The question is which strain along [010] under uniaxial stress gives Ca3GeS (Imma) a band gap of 0.530 eV, to within 0.009 eV, and it is answered by LDA calculations in CP2K 2026.2. Here the available settings are -4.5, -3, -1.5 and 0 %, and results exist for no others.

At 0 %, the first run gives a value of 0.549 eV. We started at one end of the available settings, and the value there is too high. Only the settings on the opposite side can help, so the next run uses -3 % and yields 0.457 eV. With the target between the values at -3 % and 0 %, a run at -1.5 % in between is the natural next step. It yields 0.506 eV. The search therefore stops without success. The results for -1.5 % and 0 %, two neighbouring settings, enclose 0.530 eV, but neither is within the tolerance. We report 0 % as the closest, with 0.549 eV, and note that a straight line between the two results reaches the target at about -0.7 %.